# Adjusting biaxial strain in the plane normal to [111] to set the shortest interatomic distance of BaS (rock salt)

The question was at which biaxial strain in the plane normal to [111] the shortest interatomic distance of BaS (rock salt) reached 3.240 Å, within 0.002 Å. It was answered with PBE calculations in the unnamed code. Runs were available for -2.08, -1.67, -0.83, -0.42, 0, +0.83, +1.25, +1.67 and +2.08 %, and only for these.

The first run, at 0 %, gave 3.214 Å. +0.83 % was run next and gave 3.224 Å. It lay on the side indicated by physics, since stretching a crystal usually moves its atoms apart and the value so far had been too low. A linear estimate from the last two runs put the target at about +2.16 %. The run was made at +2.08 %, the closest setting available, and gave 3.240 Å. This was within the tolerance, and the search ended after three runs.